# A screen of crystals that contain sodium by transverse speed of sound

We look for a crystal with a transverse speed of sound of 1.6 km/s, allowing 0.1 km/s, among 12 crystals that contain sodium. One candidate at a time is calculated with PBE in VASP 6.6.1.

Previous calculations provide the volume per atom of each candidate. They are listed in the table below.

```
candidate       structure  volume per atom (Å³)
NaNiO2               C2/m                10.246
KNaSb2O6               R3                15.251
NaZrTiBiO6             Cm                16.588
NaLiV2O4            P-3m1                 9.005
NaCuHg              P-6m2                21.573
Na4BrCl3            Pm-3m                24.101
NaBeAs       half-Heusler                16.704
Na2AgSb              Cmcm                26.849
Cs2NaGaF6           Fm-3m                17.302
Na3LiBr2Cl2          Cmm2                30.451
NaLi3Br4            Pm-3m                22.777
NaBSe2               Amm2                26.004
```

To choose among the candidates, we use what earlier results for crystals that contain sodium show: a larger volume per atom mostly comes with a lower transverse speed of sound.

For Cs2NaGaF6, the first candidate, the calculated transverse speed of sound is 1.9 km/s. The value is too high. A larger volume per atom should help, so NaLi3Br4 (22.777 Å³) is next. Its result is 2.1 km/s. The rule of thumb fails for NaLi3Br4, whose result lies further from the target. Something besides the volume per atom plays a part, and the search continues. Since the result lies above the target, we turn to a crystal with a larger volume per atom. This is NaBSe2, at 26.004 Å³, and it gives 1.6 km/s. With this result the search is complete, and this is the crystal that was looked for.